**A worked example: the density of LiFeS2 (P-3m1) as a function of the biaxial strain in the (001) plane**

Suppose we need the density of LiFeS2 (P-3m1) to be 3.69 g/cm³, to within 0.01 g/cm³. At which biaxial strain in the (001) plane does that happen? Calculations with PBEsol in VASP 6.6.1 can tell us. In this tutorial, the only settings we can run are -1.5, 0, +1.5 and +3 %.

Starting at +1.5 %, the result is 3.76 g/cm³.

So far the value is too high. Since stretching a crystal usually lowers its density, the next setting should lie on the side this points to, so we try +3 %. It gives 3.69 g/cm³.

We are now within the tolerance, which ends the search after two runs.